### Matching a wanted ionisation energy among sheets that contain zirconium

I had 13 sheets that contain zirconium and wanted one with an ionisation energy of 6.895 eV, give or take 0.050 eV. Using HSE06 in VASP 6.6.1, I calculated the ionisation energy for one candidate after another. All structures were first relaxed with PBE+D3(BJ), and the calculations start from those. I started from earlier calculations, which provide the band gap of every candidate, as listed below.

```
candidate           form  band gap (eV)
ZrBrN       single layer          2.640
ZrHf3Se8    single layer          1.149
ZrHfSe4         2 layers          0.963
ZrP2H2O6        2 layers          6.109
ZrGeTe4     single layer          1.255
ZrSn3Se8    single layer          0.876
ZrSe2           5 layers          0.853
Zr2PtSnS8       2 layers          1.898
ZrSnS4          3 layers          0.959
ZrHf2Se6        2 layers          1.002
ZrS2            3 layers          1.775
ZrHf3Se4S4  single layer          1.366
ZrNCl           2 layers          2.856
```

Among sheets that contain zirconium, earlier results suggest that a larger band gap mostly goes with a higher ionisation energy. That gave me a way to choose. I began with Zr2PtSnS8 and got 6.986 eV. The result is above the target, so I picked ZrHf3Se4S4, whose band gap is smaller at 1.366 eV. It gives 6.311 eV. The linear estimate from the last two results is a band gap of about 1.826 eV. ZrS2, with 1.775 eV, is nearest among those left and gives 6.902 eV. This is the crystal I was looking for, and the search ends after three runs.